Here the target is a change in volume per atom of 2.77 %, within 0.20 %. There are 14 point defects in crystals that contain niobium to choose from. We work through them one at a time with PBE+D3(BJ) in GPAW 26.7.0. From earlier calculations we have the distance to the site's neighbours of all candidates. The table lists them.

```
candidate,crystal structure,defect,mean distance to neighbours (Å)
NbWSeS3,P3m1,16.7% Br,2.66
NbMoSe3S,P3m1,"As-doped, cell of 36 atoms",2.57
ScNbSe2S2,P3m1,"I-doped, cell of 24 atoms",2.86
NbWSe4,P-6m2,"In-doped, cell of 24 atoms",2.70
NbWS4,P-6m2,"Mo-doped, cell of 24 atoms",2.42
Nb2W2Se5S3,P3m1,6.67% Cl,2.51
NbTeSe,P3m1,8.33% Sb,2.80
HfNbS4,P-3m1,6.25% Bi,2.97
Nb4TeSe7,P3m1,"Ta-doped, cell of 36 atoms",2.59
NbMoS4,P-6m2,25% Bi,3.00
NbWTeSe3,P3m1,"Sb-doped, cell of 24 atoms",2.74
NbWTe2Se2,P-6m2,"Ta-doped, cell of 24 atoms",2.77
TaNbSe2S2,P3m1,25% As,2.72
TaNbS4,P-6m2,"As-doped, cell of 24 atoms",2.61
```

Earlier results for point defects in crystals that contain niobium show a pattern. Those with a larger distance to the site's neighbours mostly have a larger change in volume per atom. This guides our choice. Our first choice is Mo-doped NbWS4. The calculation gives -0.04 %. This is below the target. Next comes As-doped TaNbS4, whose distance to the site's neighbours is larger: 2.61 Å. It gives -1.04 %. As-doped TaNbS4 does not follow the rule of thumb. Its result is further from the target. Other things besides the distance to the site's neighbours matter, so we press on. A larger distance to the site's neighbours should bring the value up. So we try NbTeSe with 8.33% Sb, at 2.80 Å. The result is 0.10 %. Too low. The next candidate should have a larger distance to the site's neighbours. We take HfNbS4 with 6.25% Bi (2.97 Å), which gives 2.69 %. This crystal meets the target of 2.77 %. The search is complete.